Which of 13 crystals of space group Pm has a shear modulus of 26 GPa, within 5 GPa? The shear modulus is calculated with PET-OMat-S in UPET, one candidate at a time. The table lists the formation energy of every candidate, taken from earlier calculations.

```
candidate     formation energy (eV/atom)
TiCo4Ni3Si4                       -0.480
HfTiCN                            -1.373
Cu3AgP4Se4                        -0.111
Ta2NbMoP4                         -0.753
Ga2In2SbAs3                       -0.220
Nb2Mo2SeS5                        -0.849
HfMoN                             -0.866
Fe2Sb2PS                          -0.235
CoPt2IrSi4                        -0.651
ZrHfCN                            -1.445
PdPt2RuSi4                        -0.649
TiNiIr2Si4                        -0.404
AlGa5Sb3As2P                      -0.225
```

In earlier results for crystals of space group Pm, those whose formation energy is higher mostly have a lower shear modulus. The selection follows this rule, restricted to crystals of space group Pm. The first candidate is Fe2Sb2PS, with a shear modulus of 74 GPa. The result exceeds the target. Next is Cu3AgP4Se4, whose formation energy is higher at -0.111 eV/atom, and it gives 23 GPa. This matches the target of 26 GPa within the tolerance, so the crystal is the one looked for.